We look for the pressure that brings the volume per atom of B3AsPN (Cm) to 10.143 Å³, within 0.020 Å³, using MACE-MPA-0 calculations in MACE. We can compute the crystal only at 0, 2.5, 5 and 10 GPa.

We start at 0 GPa and obtain 10.626 Å³.

The current value is too high. It is known that pressure lowers the volume per atom, so the search shifts to 2.5 GPa and finds 10.493 Å³.

A straight line through the last two runs reaches the target at about 9.1 GPa. The nearest available setting is 10 GPa, and it gives 10.133 Å³.

That is within the tolerance, so the search stops here.